The task is to find the strain along [0001] under uniaxial stress at which BaGa2H2 (P-3m1) has a mean nearest-neighbour distance of 1.8714 Å. A deviation of 0.0006 Å is allowed. Each run uses PET-MAD-S 1.6 in UPET. Settings in between cannot be run. The allowed settings are -3, -1.5, 0, +1.5 and +3 %.

The first run is at 0 %. It gives 1.8743 Å.

So far the result is too high. Since stretching a crystal usually moves its atoms apart, we move to -1.5 %. The result is 1.8713 Å.

The tolerance is met. The search took two runs in total.

Interpolation gives a finer answer. Exactly 1.8714 Å would need about -1.45 %.